We want to find the isotropic strain at which AlRu (CsCl type) has a volume per atom of 12.30 Å³, give or take 0.06 Å³. The runs use r2SCAN in the unnamed code. Only the following settings are available for runs: -3, -2.5, -2, -1.5, -1, -0.5 and 0 %.

We start at 0 % and get 13.27 Å³. The current result is too high. It is known that a stretched lattice has more volume per atom, so the search continues with -1.5 %. This gives 12.69 Å³. From the last two runs, a linear estimate lands at about -2.51 %. The closest setting we have is -2.5 %. There the value is 12.30 Å³. This is within the tolerance of the target, so the search stops here.